## Required biaxial strain in the (001) plane for a target volume per atom in TiC (rock salt)

Task: find the biaxial strain in the (001) plane at which the volume per atom of TiC (rock salt) reaches 10.32 Å³, within 0.02 Å³. Calculations use PET-OMat-S in UPET. We can run at -1.6, -0.8, 0, +0.8 and +1.6 % and at no other setting.

Run 1 at 0 % gives 10.20 Å³. Current result: too low. From physics, stretching a crystal usually gives it more volume. So the search moves to +0.8 %. Result: 10.32 Å³. This falls within the tolerance, and the search is done.